Finding the thickness of a film with (001) faces that gives MnSi (P2_13) a desired net spin moment per atom

The aim here is to find the thickness of a film with (001) faces at which MnSi (P2_13) has a net spin moment per atom of 1.011 μB to within 0.020 μB. We address this with LDA in VASP 6.6.1. The geometries used throughout were relaxed beforehand with PBEsol, a different method from the one used for the properties. Runs are available at 4.5, 6.7, 8.9 and 11.2 Å and at no other settings.

At 8.9 Å, the starting point, the result is 0.706 μB. The value lies below the target. With only one point we cannot tell the direction, so we tried 6.7 Å next and obtained 0.797 μB. Since the previous step had not gone far enough, we moved further in the same direction, to 4.5 Å, which gives 1.003 μB. This is close enough to 1.011 μB to satisfy the tolerance, and the search stops at this point.

For reference, every run discussed so far is collected below in the order it was made.

| thickness (Å) | net moment per atom (μB) |
|---|---|
| 8.9 | 0.706 |
| 6.7 | 0.797 |
| 4.5 | 1.003 |